For CrWSi4 (Cmmm), the biaxial strain in the (001) plane is varied until the volume per atom is within 0.03 Å³ of 12.45 Å³. The runs use PET-OMAD-S in UPET 0.3.1. Only the following settings can be computed: -1.6, -0.8, 0, +0.8 and +1.6 %.

The search begins at 0 %, which gives 12.61 Å³.
So far the result is too high. It is known that stretching a crystal usually gives it more volume. This points to -0.8 % as the next setting, and it gives 12.45 Å³.
With this result the target of 12.45 Å³ is met within the tolerance, after two runs in total.